For 11 crystals of space group P3m1 that contain arsenic I look for a maximum zone-centre phonon frequency without LO shift of 256.97 cm⁻¹, allowing 20.00 cm⁻¹. The maximum zone-centre phonon frequency without LO shift is calculated in UPET 0.3.1 with PET-OMat-S, one candidate after another.

I list the volume per atom of each candidate as found in earlier calculations.

```
candidate,volume per atom (Å³)
Al3AsPN,17.96
In3AsPN,23.77
GaAlAs2,23.67
AlGa3Sb2As2,26.99
B3AsPN,10.60
Al8Sb3As4N,24.14
Al2InBAs4,22.55
Ga3AsPN,18.62
B8Sb3As4N,14.77
AlGa5As2P4,22.17
Ga5SbAs6,25.50
```

The choice is guided by a trend seen earlier for crystals of space group P3m1 that contain arsenic. Where the volume per atom is larger, the maximum zone-centre phonon frequency without LO shift is mostly lower. I start with Ga3AsPN and obtain 547.18 cm⁻¹. That is too high, so I turn to a crystal with a larger volume per atom: Ga5SbAs6, whose volume per atom is 25.50 Å³. It gives 252.36 cm⁻¹. This crystal fits 256.97 cm⁻¹, and it ends the search after two runs.